One candidate at a time, SCAN calculations in VASP give the minimum direct gap of 10 crystals with the spinel structure, until one reaches 1.29 eV within 0.10 eV.

From earlier calculations, the candidates have the following mean nearest-neighbour distances.

| candidate | mean nearest-neighbour distance (Å) |
|---|---|
| Y2CdS4 | 2.61 |
| Al2CdTe4 | 2.80 |
| Al2CdSe4 | 2.58 |
| MgGa2O4 | 1.97 |
| MgAl2O4 | 1.92 |
| Ga2CdS4 | 2.47 |
| Sc2CdS4 | 2.54 |
| MgSc2O4 | 2.05 |
| Al2CdS4 | 2.44 |
| In2CdS4 | 2.57 |

The choice is guided by earlier results for crystals with the spinel structure: where the mean nearest-neighbour distance is larger, the minimum direct gap is mostly smaller. The search begins with Ga2CdS4, at 2.14 eV. Too high, so we move to a larger mean nearest-neighbour distance: Y2CdS4, with 2.61 Å, gives 1.55 eV. Since the value exceeds the target, Al2CdTe4 follows, with a larger mean nearest-neighbour distance (2.80 Å) and a result of 1.24 eV. This is within tolerance of the target, 1.29 eV, so this crystal is the one sought. The search took three runs.